**A search over the biaxial strain in the (001) plane for a wanted mean nearest-neighbour distance of In3Ru (P4_2/mnm)**

At which biaxial strain in the (001) plane does the mean nearest-neighbour distance of In3Ru (P4_2/mnm) reach 2.7207 Å, within 0.0020 Å? This is answered by calculations with MACE-MPA-0 in MACE. The possible settings for a run are limited to 0, +1.2, +2.4 and +3.6 %, so the answer has to be found among these values.

Starting at 0 %, the result is 2.6852 Å. Because stretching a crystal usually moves its atoms apart, a result that is too low tells us which side to search next. The protocol takes +2.4 % and obtains 2.7096 Å. Assuming a straight-line dependence through the last two runs, the target would be met at about +3.5 %. At +3.6 %, the nearest available setting, the result is 2.7218 Å. This value satisfies the tolerance, so the protocol stops at this point.